The task is to find the pressure at which GaInCu2O4 (P-3m1) has a mean nearest-neighbour distance of 1.8822 Å, within 0.0020 Å. Calculations with PBEsol in VASP 6.6.1 provide the answer. You can run the calculation only at 0, 3, 6, 9 and 12 GPa.

Run one uses 0 GPa and returns 1.8993 Å. So far the result is too high. We know that pressure usually brings the atoms closer together. This tells us which side to search, and the next run uses 3 GPa, which gives 1.8898 Å.

A straight line through the last two runs reaches the target at about 5.4 GPa. The nearest available setting is 6 GPa, which gives 1.8810 Å. The value is within the tolerance, and the search ends after three runs.